Selecting among crystals that contain carbon by elastic constant C11

We look for a crystal with an elastic constant C11 of 344.79 GPa, within 10.00 GPa, among 11 crystals that contain carbon. Candidates are calculated one at a time with PET-OMAD-S, using UPET. The following table gives the formation energy of the candidates, based on earlier calculations.

| candidate | structure | formation energy (eV/atom) |
|---|---|---|
| WMoSi2C4 | P3m1 | 0.1906 |
| TiTaVC3 | I4mm | -0.7251 |
| KTi2PC | P4mm | -0.4386 |
| Nb4CN3 | R-3m | -1.0778 |
| Ge5C3 | P3m1 | 0.4699 |
| TaNb5C6 | P-6m2 | -0.2541 |
| TiTa2NbC4 | I-4m2 | -0.7823 |
| NbSi4C5 | P3m1 | -0.0945 |
| ZrHf2C2N | P-3m1 | -1.3698 |
| Si3Pb2C5 | R3m | 0.6754 |
| ZrTa4C5 | R-3m | -0.7716 |

Earlier results for crystals that contain carbon show that those with a higher formation energy mostly have a lower elastic constant C11. This guides the choice of candidates.

Starting with ZrHf2C2N, the calculated elastic constant C11 is 446.58 GPa. That is too high. A candidate with a higher formation energy is needed, so TiTa2NbC4 (-0.7823 eV/atom) comes next and gives 607.45 GPa. The result for TiTa2NbC4 moved away from the target, against the rule of thumb, so the formation energy does not settle the matter on its own. The search continues. Since the value is too high, the next choice is Ge5C3, with a higher formation energy of 0.4699 eV/atom. The result is 249.00 GPa. From the last two results, a straight line reaches the target at a formation energy of roughly 0.1353 eV/atom. The remaining candidate closest to this is WMoSi2C4, at 0.1906 eV/atom, and it gives 339.99 GPa. This is the crystal the search was looking for.